Candidates from 12 crystals of two elements are calculated one by one with LAK in VASP 6.6.1 until one has a density of 19.58 g/cm³ within 0.20 g/cm³.

Each candidate's mean atomic mass, already known, is listed in the table.

\begin{tabular}{lrr}
\hline
candidate & structure & mean atomic mass (u) \\
\hline
GaAs & NiAs type & 72 \\
SmO & rock salt & 83 \\
CaAl2 & I4/mmm & 31 \\
Si3Ge5 & R3m & 56 \\
ZrTe & NiAs type & 109 \\
PtW3 & Cu3Au type & 187 \\
SiSn & CsCl type & 73 \\
KO2 & I4/mmm & 24 \\
Al5Mo3 & P4/mmm & 53 \\
GeSn & zinc blende & 96 \\
Si2Pb & P3m1 & 88 \\
Ti3Hg & Pm-3n & 86 \\
\hline
\end{tabular}

Since earlier results for crystals of two elements show that a higher mean atomic mass mostly goes with a higher density, the choice follows this trend. The first candidate, SmO, gives 8.25 g/cm³. Since the result is too low, we turn to a higher mean atomic mass and take PtW3 (187 u). It gives 19.59 g/cm³. This result is within tolerance of the target, so this is the crystal sought.